This search looked for the strain along [110] under uniaxial stress that brought the volume per atom of TeSe (P4/mmm) to 26.242 Å³, within 0.010 Å³, using PET-OMAD-S calculations in UPET. No runs were possible at settings other than -2.25, -1.5, -0.75 and 0 %.

At -1.5 %, the first result was 26.051 Å³. The value so far was too low. Since stretching a crystal usually gives it more volume, the next run used -0.75 %, which gave 26.147 Å³.

From the last two runs, a linear estimate placed the target near -0.01 %. The closest setting that could be used was 0 %, where the value was 26.241 Å³. Since this lay within the tolerance, the search was complete.

The runs described above are collected in the table below, in the order in which they were performed.

```
strain (%)  volume per atom (Å³)
-1.5                      26.051
-0.75                     26.147
0                         26.241
```